## Finding the biaxial strain in the (111) plane at which SrTiO3 (cubic perovskite) reaches a target density

Which biaxial strain in the (111) plane gives SrTiO3 (cubic perovskite) a density of 5.25 g/cm³, within 0.02 g/cm³? Runs with PBEsol in VASP 6.6.1 are carried out until this is settled. Calculations can be carried out only at the following settings: -4.5, -3, -1.5 and 0 %.

At 0 %, the calculation yields 5.15 g/cm³. Because the current value is too low and stretching a crystal usually lowers its density, the setting is moved accordingly. The run at -3 % gives 5.36 g/cm³. From the last two runs, a linear estimate gives about -1.4 %. The next run is made at -1.5 %, the setting closest to it, with the result 5.26 g/cm³. This agrees with the target of 5.25 g/cm³ within the tolerance, which concludes the search after three runs.